## Tuning the elastic constant C11 of ZrC (rock salt) by pressure

At what pressure is the elastic constant C11 of ZrC (rock salt) equal to 525 GPa, within 2 GPa? We answer with PET-OMAD-S runs in UPET. The search is restricted to 0, 1.5, 3 and 6 GPa, since no other settings can be run.

We begin at 0 GPa and obtain 493 GPa. An end setting was used first and its value is too low. Only one side is left to search, and 3 GPa comes next, with 507 GPa. The last two runs, joined by a straight line, meet the target at about 6.9 GPa. At 6 GPa, the nearest setting, the result is 525 GPa. The result meets the target 525 GPa within the tolerance, so no further run is needed.